This entry searches 10 crystals of space group P3m1 for a minimum optical phonon frequency of 68 cm⁻¹, within 5 cm⁻¹. Each candidate is calculated in turn with rev-vdW-DF2 in VASP. Below is the mean nearest-neighbour distance for every candidate. These values were calculated earlier.

| candidate | mean nearest-neighbour distance (Å) |
|---|---|
| Ag2PbBiI | 2.947 |
| AlGePS | 2.342 |
| MgSnN2 | 2.058 |
| PtTeO | 2.427 |
| Ag2PbPI | 2.680 |
| Hf2Se3S | 2.630 |
| AlSnPS | 2.446 |
| ZrPtSe2S2 | 2.530 |
| AlBCO | 1.711 |
| B2CS | 1.707 |

Within crystals of space group P3m1, the minimum optical phonon frequency is mostly lower where the mean nearest-neighbour distance is larger. Earlier results show this trend. It guides which candidate comes next. The first candidate is PtTeO. Its minimum optical phonon frequency comes out at 102 cm⁻¹. Too high. Hf2Se3S is chosen next for its larger mean nearest-neighbour distance of 2.630 Å. The result is 22 cm⁻¹. A linear estimate from the last two results gives a mean nearest-neighbour distance of about 2.513 Å. The closest remaining candidate is ZrPtSe2S2, at 2.530 Å. The result is 32 cm⁻¹. Too low. AlSnPS is chosen next for its smaller mean nearest-neighbour distance of 2.446 Å. The result is 69 cm⁻¹. This crystal is the one sought. The search ends.